Finding the pressure that gives TaP (I4_1md) a chosen volume per atom

We want the pressure that brings the volume per atom of TaP (I4_1md) to 14.94 Å³, to within 0.03 Å³. Calculations with PBEsol in VASP are used to find it. Calculations are available only at the following settings: 0, 2, 4 and 8 GPa.

The first run, at 0 GPa, gives 15.47 Å³. The current value is too high. Since pressure lowers the volume per atom, the next setting has to lie on the side that corrects this, which is 2 GPa. It gives 15.33 Å³. Drawing a straight line through the last two results, we expect the target near 7.6 GPa. We run the closest available setting, 8 GPa, and get 14.95 Å³. The result is within the tolerance, which ends the search.